This entry records a search over share of In replaced by Al for In2O3 (R-3c). The target is a lattice parameter a of 4.950 Å, within 0.040 Å, and each run is an LDA calculation in CP2K 2026.2. The available runs cover 0, 25, 50, 75 and 100 % and nothing in between.

My first calculation is at 100 %. It gives 4.726 Å.

My first run used a setting at one end of the available range, and the value came out too low. That left only the settings on one side. I ran 75 % next, and it gave 4.924 Å. This lies close enough to the target of 4.950 Å, and I stopped after two runs.